## Which of the crystals of space group Fm-3m has the required maximum zone-centre phonon frequency without LO shift

Exercise: which of 10 crystals of space group Fm-3m has a maximum zone-centre phonon frequency without LO shift of 122 cm⁻¹, within 20 cm⁻¹? The maximum zone-centre phonon frequency without LO shift is calculated one candidate at a time with PBE in GPAW. Values of mean nearest-neighbour distance for the candidates, known from earlier calculations, are given in the table.

\begin{tabular}{lr}
\hline
candidate & mean nearest-neighbour distance (Å) \\
\hline
Cs2InAgCl6 & 2.824 \\
Cs2InAgI6 & 3.242 \\
TaFePb2O6 & 2.176 \\
ScTaPb2Se6 & 2.759 \\
Sr2HfPbO6 & 2.256 \\
K2SnCl6 & 2.718 \\
Cs2SnCl6 & 2.768 \\
Li3Ge & 2.705 \\
Cs2LiYCl6 & 2.865 \\
Cs2RbYF6 & 2.491 \\
\hline
\end{tabular}

The choice is guided by a trend seen in earlier results for crystals of space group Fm-3m: a larger mean nearest-neighbour distance mostly comes with a lower maximum zone-centre phonon frequency without LO shift.

The first candidate is ScTaPb2Se6. Its maximum zone-centre phonon frequency without LO shift comes out as 273 cm⁻¹. The value exceeds the target, so the choice moves to a larger mean nearest-neighbour distance. Cs2InAgCl6 (2.824 Å) gives 257 cm⁻¹. This result is too high. A crystal with a larger mean nearest-neighbour distance is tried next. That is Cs2LiYCl6, with a mean nearest-neighbour distance of 2.865 Å. It gives 268 cm⁻¹. The rule of thumb fails for Cs2LiYCl6: its result is further from the target. The mean nearest-neighbour distance does not account for everything, so the search goes on. Since the result is too high, a candidate with a larger mean nearest-neighbour distance is chosen. Cs2InAgI6 has a mean nearest-neighbour distance of 3.242 Å and gives 115 cm⁻¹. The search therefore ends with this crystal.